Finding the biaxial strain in its plane that gives C (single layer) the wanted minimum optical phonon frequency

Which biaxial strain in its plane gives C (single layer) a minimum optical phonon frequency of 857.95 cm⁻¹, within 0.60 cm⁻¹? Calculations with PET-OMat-S in UPET 0.3.1 settle this. We can run the calculations only at -1.6, -0.8, 0, +0.8 and +1.6 %.

We begin with 0 %, which gives 866.10 cm⁻¹. Since the value is too high and one point gives no direction, we add a run at -1.6 %, which yields 857.70 cm⁻¹. With this result inside the tolerance, the search is complete. An interpolation between the runs gives about -1.552 % for exactly 857.95 cm⁻¹.